Adjusting strain along [0001] under uniaxial stress to reach a target minimum direct gap in MgO (P6_3/mmc)

At which strain along [0001] under uniaxial stress does MgO (P6_3/mmc) have a minimum direct gap of 4.83 eV, to within 0.01 eV? Calculations with HSE06@PBE in GPAW are used to answer this. All structures come from an earlier relaxation with PBE. Runs are possible only at the following settings: 0, +0.75, +1.5 and +2.25 %.

The first run, at +1.5 %, gives 4.79 eV.

As the value is below the target and the direction is not yet known, a run at 0 % follows. The result is 4.87 eV.

Following a linear estimate from the last two results, the target lies near +0.75 %, so the next run is at +0.75 %. It gives 4.83 eV.

The search is complete after three runs, since the value meets the tolerance.